Pressure as a control on the shortest interatomic distance of CdSe (zinc blende)

Using LDA in the unnamed code, we searched for the pressure giving a shortest interatomic distance of 2.496 Å for CdSe (zinc blende), to within 0.010 Å. The available runs covered -2, -1, 0, 0.9, 2.1, 4.5, 9, 15, 22.5 and 30 GPa and no other settings.

The search began at 0.9 GPa, with a result of 2.588 Å.

So far the value had been too high. As pressure usually brings the atoms closer together, the search continued at 22.5 GPa, where the result was 2.411 Å.

From a straight line through the last two points, the target lay at about 12.13 GPa. The run at 15 GPa, the nearest setting, gave 2.456 Å.

A linear estimate from the last two runs put the target near 8.33 GPa, so we ran at 9 GPa, the closest setting available. It gave 2.501 Å.

That result lay close enough to the target of 2.496 Å, so no further runs were made.